**Tuning the density of Zr2Hf2TiN5 (Immm) by biaxial strain in the (010) plane**

Goal: find the biaxial strain in the (010) plane at which the density of Zr2Hf2TiN5 (Immm) reaches 9.884 g/cm³, within 0.020 g/cm³. Calculated with r2SCAN in VASP. Settings are limited to -3, -2, -1 and 0 %. Other values cannot be run.

At 0 % the value is 9.571 g/cm³. The result is too low. From physics, stretching a crystal usually lowers its density. So the search goes to -1 %. It gives 9.720 g/cm³. From a straight line through the last two results: about -2.1 %. Nearest setting, -2 %, gives 9.874 g/cm³. Close enough to 9.884 g/cm³. Search done after three runs.